### Mean nearest-neighbour distance of Si (diamond) as a function of share of Si replaced by C

Question: at which share of Si replaced by C does the mean nearest-neighbour distance of Si (diamond) reach 1.90 Å, within 0.04 Å? We answer this with PBEsol calculations in VASP. Only the settings 0, 25, 50, 75 and 100 % are available for runs.

The search begins at 100 %, with a result of 1.54 Å. The opening run used one end of the settings. Its value is below what we want. Only the settings on one side can help now. With 50 %, the result is 1.89 Å. That is close enough to 1.90 Å. We stop after two runs.